Searching among crystals that contain aluminium for a given minimum direct gap

Using LDA in GPAW, we calculate the minimum direct gap of one candidate after another from 9 crystals that contain aluminium until one comes within 0.10 eV of 1.50 eV. The calculations use structures that had previously been relaxed with r2SCAN.

The table below gives the mean atomic mass of each candidate, which is known in advance.

| candidate | structure | mean atomic mass (u) |
|---|---|---|
| LiAl3As2Se2 | P-4m2 | 49.46 |
| Al2GaN3 | P-3m1 | 27.62 |
| BaZrAl2O6 | R32 | 37.85 |
| AlAs | P4_2/mnm | 50.95 |
| ScAl3N4 | Cm | 22.74 |
| Al2O3 | R3m | 20.39 |
| Sc3Al2BN6 | Amm2 | 23.64 |
| AlBN2 | P3m1 | 16.45 |
| ScAlN2 | Pca2_1 | 24.99 |

Within crystals that contain aluminium, earlier calculations suggest that a higher mean atomic mass usually comes with a smaller minimum direct gap. That tendency guides which candidate is tried next.

1. We start with BaZrAl2O6. Its minimum direct gap is 3.05 eV.
2. That is too high, so the next candidate is a crystal with a higher mean atomic mass: AlAs, whose mean atomic mass is 50.95 u. It gives 1.51 eV.

This crystal is therefore the one we were looking for, and no further candidates need checking.